Finding the pressure at which N2O (Pnma) reaches a target lattice parameter c

To find the pressure that brings the lattice parameter c of N2O (Pnma) to 5.3169 Å (tolerance 0.0200 Å), we ran a series of PBEsol+D3(BJ) calculations in Quantum ESPRESSO. Within this study, runs can be made at 0, 1, 2 and 4 GPa and at no other setting.

Starting from 0 GPa, we obtain 5.5278 Å. At this stage the result was too high. It is known that pressure usually shortens the lattice parameters, so 2 GPa was chosen next, giving 5.2147 Å.

A straight line through the last two runs reaches the target at about 1.3 GPa. The nearest available setting, 1 GPa, gives 5.3185 Å. No further settings were tried, as this value falls within the tolerance. The search thus required three runs.